Which of 9 crystals that contain sulfur has an effective electron mass of 0.18 mₑ within 0.01 mₑ? To answer this, the effective electron mass was calculated candidate by candidate using PBE+D3 in PySCF. All crystal structures were relaxed beforehand with PBE+D3(BJ). Earlier calculations give the following values of the minimum direct gap for the candidates.

| candidate | minimum direct gap (eV) |
|---|---|
| GaInS2 (Pm) | 1.0 |
| In4Se3S (Cm) | 0.4 |
| In2SeS (P-3m1) | 0.5 |
| In2SeS (P6_3mc) | 0.5 |
| HgSnS3 (R-3) | 0.6 |
| GaInS2 (P-6m2) | 1.0 |
| Bi3SbS6 (R3m) | 0.5 |
| SnS2 (CdI2 type) | 1.5 |
| Ga4SeS3 (P3m1) | 1.3 |

Earlier results for crystals that contain sulfur show that those with a larger minimum direct gap mostly have a larger effective electron mass. This trend guided the choice of candidates.

The calculation for In2SeS (P-3m1), taken first, yields 0.10 mₑ.

The value lies below the target. GaInS2 (Pm), whose minimum direct gap is larger at 1.0 eV, was calculated next and gives 0.18 mₑ.

With this result within the tolerance, the search is complete. It required two runs.